Calculations with PET-MAD-S 1.6 in UPET are carried out at several values of the biaxial strain in the (001) plane until the mean nearest-neighbour distance of WMoSi3Ge (P4mm) lies within 0.0007 Å of 2.5767 Å. Results can be obtained at 0, +0.75, +1.5 and +2.25 % and at no other setting.

The first calculation, at 0 %, yields 2.5897 Å. At the extreme setting used first, the value was too high. This leaves only the settings on one side to be tried. The run at +1.5 % gives 2.5800 Å. A straight line through the last two runs reaches the target at about +2.01 %. The nearest available setting, +2.25 %, gives 2.5766 Å. That result lies within the tolerance, and the search is complete.